Selection by band gap from crystals that contain lanthanum

I ask which of 12 crystals that contain lanthanum has a band gap of 1.40 eV, within 0.10 eV, and calculate the band gap for one candidate at a time with PBEsol in SIESTA 5.4.2. The structures used here had been relaxed beforehand with r2SCAN, not with the method of the calculations themselves.

The table below gives the known mean atomic mass of all candidates.

| candidate | structure | mean atomic mass (u) |
|---|---|---|
| LaScTa2O8 | P2 | 56.15 |
| LaSc2AlO6 | Pmn2_1 | 35.18 |
| LaAlS3 | cubic perovskite | 52.41 |
| LaScAl2O6 | I-42m | 33.38 |
| LaBi | rock salt | 173.94 |
| LaAu2 | P6/mmm | 177.62 |
| LaLuAl2O6 | P4/mmm | 46.38 |
| LaCoGe2 | Cmcm | 85.78 |
| La2Sc2N3F3 | Pm | 46.67 |
| LaNiO3 | R-3c | 49.12 |
| NaLaZr2O6 | Imm2 | 44.03 |
| CaLa2S4 | I-42d | 63.73 |

Among crystals that contain lanthanum, a higher mean atomic mass has mostly gone with a smaller band gap in earlier results. I let this guide which candidate to try. The first candidate is LaAlS3, and its band gap comes out as 0.00 eV. The value falls short of the target. Next comes LaScAl2O6, with a lower mean atomic mass of 33.38 u, and it gives 3.02 eV. Drawing a straight line through the two latest results, I expect the target at a mean atomic mass of roughly 43.59 u. Among those left, NaLaZr2O6, at 44.03 u, is nearest, and I obtain 3.60 eV. With NaLaZr2O6 the value moved the wrong way, which shows that mean atomic mass is not the only factor. I carry on. To bring the value down I take LaNiO3, whose mean atomic mass of 49.12 u is higher. It yields 0.00 eV. Too low. I therefore pick LaLuAl2O6, whose mean atomic mass is lower at 46.38 u, and obtain 3.15 eV. Since the result lies above the target, I choose a candidate with a higher mean atomic mass. It is La2Sc2N3F3 (46.67 u), and the result is 1.42 eV. So this is the crystal the search was meant to find.